Using GPAW 26.7.0 with PBEsol, I searched for the biaxial strain in the (010) plane at which the maximum atomic spin moment of Co3Si2Ge (Cmmm) comes to 0.587 μB, within 0.010 μB. For this check, the available settings are -2, -1, 0, +1 and +2 %, so the answer has to come from one of those.

Starting point 0 %, result 0.530 μB. Below target. To see which way to go, the next run is at +1 %, with 0.559 μB.

Drawing a straight line through the last two results puts the target near +2.0 %. I ran the nearest setting, +2 %, and got 0.583 μB. That meets the target of 0.587 μB within the tolerance. The search is finished.

A summary of each run follows, listed in the order it was done.

| strain (%) | max. spin moment of an atom (μB) |
|---|---|
| 0 | 0.530 |
| 1 | 0.559 |
| 2 | 0.583 |